### Finding the share of Ag replaced by Pd that gives Ag (fcc) a chosen density

Here is our question. At which share of Ag replaced by Pd does the density of Ag (fcc) reach 11.5 g/cm³, within 0.1 g/cm³? We answer it with PBEsol calculations in VASP 6.6.1. Keep in mind that only a few settings are available. They are 0, 25, 50, 75 and 100 %.

The first run is at 75 %. It gives 11.8 g/cm³.

We are too high. A single run cannot show the right direction. The second run, at 25 %, gives 11.1 g/cm³.

From the last two runs, a linear estimate gives about 54 %. The nearest available setting is 50 %. It yields 11.5 g/cm³.

The result is close enough to the target of 11.5 g/cm³. We can stop the search now.